At which pressure does the entropy at 298 K of NaAlSi (P4/nmm) reach 25.1 J/(K·mol of atoms), within 0.2 J/(K·mol of atoms)? Calculations with PBEsol in VASP 6.6.1 answer this. Calculations are available only at the following settings: 0, 2, 4 and 6 GPa.

The first run, at 0 GPa, gives 28.2 J/(K·mol of atoms).

The first run used a setting at one end of the available range, and its value came out too high. Only the settings on one side of it therefore remain, and the next is 2 GPa, which gives 26.9 J/(K·mol of atoms).

A straight line through the last two points meets the target at about 4.8 GPa. The nearest available setting, 4 GPa, yields 25.9 J/(K·mol of atoms).

Drawing a straight line through the last two results, we expect the target at about 5.6 GPa. The closest setting we can use is 6 GPa. It gives 25.0 J/(K·mol of atoms).

This lies within the tolerance of the target, so the search ends after four runs.